The task is to bring the mean nearest-neighbour distance of TaS2 (single layer) to 2.799 Å, within 0.020 Å, by changing the share of S replaced by Te. Each run is a PBEsol calculation in Quantum ESPRESSO. The choice is limited to 0, 25, 62.5, 75 and 100 %. A run at a setting in between is not possible.

At 75 %, the first run gives 2.598 Å. This lies below the target. A second run at 100 % shows the direction. It gives 2.786 Å. The value matches 2.799 Å within the tolerance, and no further run is needed.